**Screening crystals that contain selenium by band gap**

Here 11 crystals that contain selenium are searched for a band gap of 0.91 eV, within 0.06 eV, with one candidate at a time calculated by PW91 in GPAW 26.7.0. All structures had first been relaxed with PBEsol.

Each candidate's mean atomic mass is known beforehand and appears in the table below.

```
candidate	mean atomic mass (u)
BeCd3Se2S2 (P3m1)	71
Zn2HgTe2Se (P3m1)	111
Zn3CdTeSe3 (Cm)	84
ZnHgSeS (P3m1)	94
GaCuSeS (P3m1)	61
Mg7CdTe2Se2S4 (Pm)	51
SiSe2 (P3_121)	62
Cu2GeSe3 (Cc)	73
TlCu2Se2 (I4/mmm)	98
ZnCdSeS (I2_12_12_1)	72
Pb2TeSe (R-3m)	155
```

Since earlier results for crystals that contain selenium show a higher mean atomic mass mostly going with a smaller band gap, the candidates are chosen accordingly.

1. For ZnHgSeS, the first candidate, the result is 0.00 eV.
2. Too low a result calls for a lower mean atomic mass, and Mg7CdTe2Se2S4, with 51 u, gives 1.56 eV.
3. Taking a straight line through the last two results, a mean atomic mass of about 69 u should meet the target. This makes BeCd3Se2S2, at 71 u, the next choice, and it gives 0.92 eV.

Since this is within the tolerance of the target value, this crystal is the one that was looked for, found after three runs.